The target is a mean nearest-neighbour distance of 2.382 Å for MoS2 (P6_3/mmc), within 0.001 Å. The setting to vary is pressure. Each run uses LDA in CP2K. The settings at which a calculation may be performed are restricted to 0, 1.5, 3 and 4.5 GPa.

Start at 0 GPa. The result is 2.386 Å. So far the result was too high. It is known that pressure usually brings the atoms closer together. That pointed to 1.5 GPa as the next setting. The run gave 2.381 Å. This result is within the tolerance. In total the search used two runs.